This search looks for the biaxial strain in the (001) plane at which CrMoO6 (Amm2) has an effective hole mass of 1.51 mₑ, within 0.01 mₑ. Each run uses PBEsol in VASP. Runs are available only at 0, +1.2, +2.4 and +3.6 %.

The first setting is 0 %. It gives 1.46 mₑ. The starting setting was the most extreme one available. Its value fell short of the target. Settings on the far side do not exist, so the search moved the other way. With +1.2 %, the value is 1.51 mₑ. No further runs are needed. The tolerance is met.